The band gap of BN (P6_3/mmc) is to reach 3.172 eV, within 0.020 eV, by choice of the pressure. Runs use PBE in CP2K 2026.2. Geometries come from a prior relaxation with rev-vdW-DF2. The available settings are limited to 0, 1.5, 3 and 4.5 GPa.

First run at 0 GPa: 3.500 eV. Run one, at the limit of the range, gave too high a value, which leaves the settings on one side. Of these, 1.5 GPa is next and yields 3.313 eV. The last two runs, joined by a straight line, put the target at about 2.6 GPa. The run at 3 GPa, nearest available, gives 3.165 eV. That is close enough to the target, so the search stops here.

The following table collects the runs in the sequence in which they were performed.

```
pressure (GPa)  band gap (eV)
0                       3.500
1.5                     3.313
3                       3.165
```